Search among 12 crystals that contain aluminium for a formation energy of -0.3417 eV/atom (tolerance 0.0400 eV/atom). Each candidate run separately, PET-OMAD-S in UPET.

Volume per atom for each candidate, from earlier calculations:

```
candidate     structure  volume per atom (Å³)
Al12Mo             Im-3                  16.4
Hf3TiAlSi3           Pm                  16.7
Al2GaInB2Sb6         C2                  25.7
AlGaPN           Pmc2_1                  15.0
Al2Ga4SbAs5          Cm                  23.7
Al5Sb4P             R3m                  27.2
AlGaCu2Te4          I-4                  27.0
AlIn4Sb4As          R3m                  32.2
AlB5Sb2N4            Cm                  13.6
Sc5AlN6             R32                  12.6
Al4Cu            I4/mmm                  14.9
ScAl2GaB2N6          Cm                  10.3
```

Among crystals that contain aluminium, those with a larger volume per atom have mostly had a higher formation energy in earlier results, so the search uses volume per atom as a guide. Al4Cu first. Result -0.0673 eV/atom. Above target, so smaller volume per atom next: ScAl2GaB2N6, volume per atom 10.3 Å³, gives -1.0130 eV/atom. From the last two results, linearly, target at volume per atom ≈ 13.6 Å³. AlB5Sb2N4 comes closest with 13.6 Å³ and gives -0.3473 eV/atom. Accepted as the crystal looked for. Total: three runs.